**MgZn2Hg3S6 (P3m1): reaching a target mean nearest-neighbour distance by varying the strain along [0001] under uniaxial stress**

For MgZn2Hg3S6 (P3m1), we look for the strain along [0001] under uniaxial stress that brings the mean nearest-neighbour distance to 2.4458 Å, allowing a tolerance of 0.0005 Å. Each run is a PBE calculation in VASP. For this question, results are available only for -2.25, -1.5, -0.75 and 0 %.

The first run, at 0 %, gives 2.4533 Å. The result is too high. Physics helps with the next choice here: stretching a crystal usually moves its atoms apart. Following this, we move to -0.75 %, which gives 2.4496 Å. A linear estimate from the last two runs points to about -1.52 %. The nearest setting we can use is -1.5 %, and it gives 2.4459 Å. Since this falls within the tolerance, the search ends after three runs.